# Determination of the share of Cd replaced by Hg that yields a prescribed mean nearest-neighbour distance in CdTe (zinc blende)

At which share of Cd replaced by Hg does the mean nearest-neighbour distance of CdTe (zinc blende) come to 2.8108 Å, within 0.0003 Å? This is determined below with PBEsol in the unnamed code. The settings considered here are restricted to 0, 25, 50, 75 and 100 %.

An initial run is made at 100 % and results in 2.8189 Å. The first calculation used the setting at one end of the range and gave a value above the target. The search was accordingly restricted to the remaining side, where 50 % yielded 2.8130 Å. A linear estimate from the last two runs places the target near 31 %. The closest setting available is 25 %, and it yields 2.8107 Å. The target is thus reached within the tolerance, and the search was completed after three runs.